Search of crystals of four elements for a crystal of given volume per atom

Which of 13 crystals of four elements has a volume per atom of 30.7 Å³, within 0.8 Å³? I calculate the volume per atom one candidate at a time with PBEsol in VASP 6.6.1. Below, I list the known mean atomic mass of every candidate.

| candidate | mean atomic mass (u) |
|---|---|
| KCrAs2S7 (C2) | 42.31 |
| KIn3P2Te2 (P-4m2) | 87.59 |
| Cd6Te4SeS (Cm) | 107.99 |
| ZrVSnC (P3m1) | 68.22 |
| HfV5CN5 (P3m1) | 42.94 |
| GaCuTeS (I2_12_12_1) | 73.23 |
| Sr2MgWSe6 (I4/m) | 85.72 |
| CoNiIrSi6 (I4mm) | 53.15 |
| NaLi3PbO4 (P-1) | 35.00 |
| HfTi3Si4Ge4 (C2) | 60.41 |
| GaInCuO4 (R3m) | 44.58 |
| In8Sb3As4P (R3m) | 100.91 |
| ScInCu2S4 (P222_1) | 51.89 |

Among crystals of four elements, a higher mean atomic mass has mostly gone with a larger volume per atom in earlier results. This guides which candidate I try next. My first run is for KCrAs2S7. The volume per atom is 24.7 Å³. Since the value falls short, I move to a higher mean atomic mass and choose HfTi3Si4Ge4 (60.41 u). The result is 15.1 Å³. The result of HfTi3Si4Ge4 moved away from the target, against the rule of thumb, so the mean atomic mass is not all that counts. Since the value falls short, I move to a higher mean atomic mass and choose Cd6Te4SeS (107.99 u). The result is 31.5 Å³. This crystal meets the target, which ends the search after three runs.